One candidate at a time, optB88-vdW calculations in VASP 6.6.1 give the minimum direct gap of 10 crystals of two elements, until one reaches 0.8 eV within 0.1 eV. The table lists the volume per atom of every candidate, taken from earlier calculations.

```
candidate     structure  volume per atom (Å³)
Se2C             rutile                 30.06
Li2Te      antifluorite                 23.04
ZrSe2              R-3m                 26.53
Ga2O3              C2/m                 10.84
ZrO2           P4_2/nmc                 11.43
K3Sb              Fm-3m                 37.04
LiCl           wurtzite                 20.45
PbTe          rock salt                 35.16
HgTe             P3_221                 32.18
SiC            wurtzite                 10.51
```

Within crystals of two elements, earlier results link a larger volume per atom to a smaller minimum direct gap in most cases. This points the search to the next candidate.

We begin with SiC. Its minimum direct gap comes out as 4.1 eV.

The last value is too high. A larger volume per atom points to Se2C, at 30.06 Å³, which gives 2.1 eV.

Since the value exceeds the target, PbTe follows, with a larger volume per atom of 35.16 Å³. It yields 0.8 eV.

Its value matches the target of 0.8 eV within the tolerance, so this is the crystal the search looked for.